The task: find the pressure that gives Ni2Pd (P6_3/mmc) a mean nearest-neighbour distance of 2.4306 Å, within 0.0020 Å. We calculate with MEAM in LAMMPS 22 Jul 2025. We restrict the search to the settings we can compute, which are 0, 2.5, 5 and 7.5 GPa.

We start at 2.5 GPa. The result is 2.4415 Å. Our current result is too high. Because pressure usually brings the atoms closer together, we choose 7.5 GPa next. That run gives 2.4212 Å. Fit a straight line to the last two points. It predicts the target at about 5.2 GPa. At 5 GPa, the nearest setting, we obtain 2.4310 Å. The search ends here. 5 GPa gives 2.4310 Å, which meets the target of 2.4306 Å.